The task is to find which of 8 films that contain titanium has a density of states near the Fermi level of 0.593 states/eV per atom, within 0.010 states/eV per atom. The density of states near the Fermi level is calculated for one candidate at a time, with PBEsol in SIESTA 5.4.2.

Earlier calculations supply the mean nearest-neighbour distance. The table gives it for every candidate.

| candidate | crystal structure | film | mean nearest-neighbour distance (Å) |
|---|---|---|---|
| ZrTiN2(11-20) | P-6m2 | 9.2 Å | 2.089 |
| Ti3AlGaSn(001) | – | 14 Å, Sn at the surface | 2.751 |
| TiVSi4(010) | Amm2 | 5.2 Å | 2.479 |
| TiWN2(10-10) | P-3m1 | 7.4 Å | 2.076 |
| Ti2ZnSi(110) | Pmmm | 4.5 Å | 2.629 |
| LiTiO2(110) | P4/mmm | 6.3 Å | 1.970 |
| TiNiSi2(001) | Pmmn | 14.5 Å | 2.362 |
| TiPtSi2(100) | Pmn2_1 | 8.0 Å | 2.501 |

Among films that contain titanium, a larger mean nearest-neighbour distance mostly goes with a higher density of states near the Fermi level. Earlier results show this. The choice of candidate follows from it. LiTiO2(110) is calculated first. Its density of states near the Fermi level is 0.238 states/eV per atom. The result is too low. Next comes TiNiSi2(001), with a larger mean nearest-neighbour distance of 2.362 Å. Its value is 0.590 states/eV per atom. This is the crystal sought. The search is complete.